To pin down the biaxial strain in the (0001) plane at which WMoSe3S (P3m1) had a density of 8.24 g/cm³, within 0.01 g/cm³, a series of PBE+D3(BJ) runs was made in GPAW. Only a fixed set of settings was available for the simulations: -2.25, -1.5, -0.75 and 0 %.

At 0 %, the starting point, the result was 7.95 g/cm³. The value so far was too low. Since stretching a crystal usually lowers its density, the next run used -1.5 %, which gave 8.14 g/cm³.

Drawing a straight line through the two latest results suggested about -2.29 %. The nearest setting, -2.25 %, gave 8.24 g/cm³. That was close enough to 8.24 g/cm³, and the search ended after three runs.